## CoAgMo6 (Pm-3): the biaxial strain in the (001) plane required for a given maximum atomic spin moment

The biaxial strain in the (001) plane at which the maximum atomic spin moment of CoAgMo6 (Pm-3) reaches 0.729 μB, within 0.010 μB, was determined by calculations with PBEsol in the unnamed code. No runs can be made at settings other than -0.8, 0, +0.8 and +1.6 %.

At 0 %, the first run gave 0.803 μB. Too high a value was obtained, and one run does not show which way to go. A second run at -0.8 % gave 0.723 μB.

This lies within the tolerance, and the search was stopped after two runs. By interpolation between the runs, exactly 0.729 μB would be reached at about -0.740 %.